The task is to find a crystal with a surface energy of 1.065 J/m² among 15 films with (001) faces. A result within 0.090 J/m² counts. We run LDA in CP2K 2026.2, one candidate at a time.

The table below lists the mean nearest-neighbour distance for each candidate. These values come from earlier calculations.

| candidate | crystal structure | film | mean nearest-neighbour distance (Å) |
|---|---|---|---|
| AlN(001) | rock salt | 8.1 Å | 1.99 |
| Ni(001) | fcc | 5.2 Å | 2.39 |
| ScInN2(001) | I4_1/amd | 4.5 Å | 2.17 |
| Al(001) | fcc | 10.0 Å | 2.81 |
| In2Ni3Bi2(001) | C2/m | 5.1 Å | 2.50 |
| Cu(001) | fcc | 10.7 Å | 2.48 |
| Al2GaAs3(001) | Immm | 16.8 Å | 2.55 |
| TiO2(001) | I4_1/amd | 4.9 Å | 1.90 |
| TiN(001) | rock salt | 4.2 Å | 2.02 |
| Co3Ni2Si10(001) | C2/m | 8.0 Å | 2.27 |
| LaAs2(001) | P2_1/c | 15.2 Å | 2.66 |
| CdO(001) | rock salt | 7.1 Å | 2.33 |
| NiB(001) | Cmcm | 7.4 Å | 1.90 |
| TiSi2(001) | Fddd | 8.6 Å | 2.48 |
| CoB(001) | Pnma | 5.8 Å | 1.87 |

Here a rule from films with (001) faces helps. As the mean nearest-neighbour distance goes up, the surface energy mostly goes down in these crystals. We choose accordingly.

The first candidate is Cu(001). Its surface energy comes out at 1.948 J/m².

Since the value exceeds the target, the next candidate should have a larger mean nearest-neighbour distance. This is Al(001), at 2.81 Å, which yields 1.114 J/m².

This crystal meets the target, 1.065 J/m², and we stop after two runs.